Selection by lattice parameter a from crystals of space group R-3 that contain oxygen

Candidates are taken from 15 crystals of space group R-3 that contain oxygen and calculated one by one with VASP 6.6.1 at the HSE06 level, until one has a lattice parameter a within 0.04 Å of 4.92 Å. The candidates and their known mean atomic mass:

```
candidate  mean atomic mass (u)
CaSnO3                     41.4
ZnSiO3                     28.3
HfZnO3                     58.4
VAuO3                      59.2
MgSiO3                     20.1
CdSnO3                     55.8
VCuO3                      32.5
ZnGeO3                     37.2
La2MgSiO6                  42.6
Ba2LaRuO6                  61.1
La2MgHfO6                  57.7
La2MgGeO6                  47.1
ZnSnO3                     46.4
BaSnO3                     60.8
VAgO3                      41.4
```

In earlier results for crystals of space group R-3 that contain oxygen, mean atomic mass and lattice parameter a mostly rise together: a higher mean atomic mass means a larger lattice parameter a. This informs which candidate is tried.

First calculated: CdSnO3, with a lattice parameter a of 5.47 Å. Too high. Next candidate with a lower mean atomic mass: ZnGeO3 (37.2 u), result 4.97 Å. Fitting a straight line to the last two points gives a mean atomic mass of about 35.3 u. VCuO3, at 32.5 u, is the nearest match left. It yields 4.94 Å. The crystal sought has been found, after three runs.